**Adjusting biaxial strain in the (10-10) plane to reach a target Fermi velocity for Ru (hcp)**

The aim here is to find the biaxial strain in the (10-10) plane for which Ru (hcp) has a Fermi velocity of 7.12 ×10⁵ m/s, to within 0.01 ×10⁵ m/s. Calculations were carried out with GPAW at the rSCAN level. The crystal structures had previously been relaxed with PBE. Runs are available at -2.4, -1.6, -0.8 and 0 % and at no other settings.

At 0 %, the calculated value is 6.94 ×10⁵ m/s. An undershoot at the very first run, which used the outermost setting, leaves a single direction open. Moving one step in that direction, to -1.6 %, gives 7.10 ×10⁵ m/s.

As the value moved towards the target without reaching it, we went on to -2.4 %, where the result is 7.12 ×10⁵ m/s. This lies within the tolerance, and the search ends here.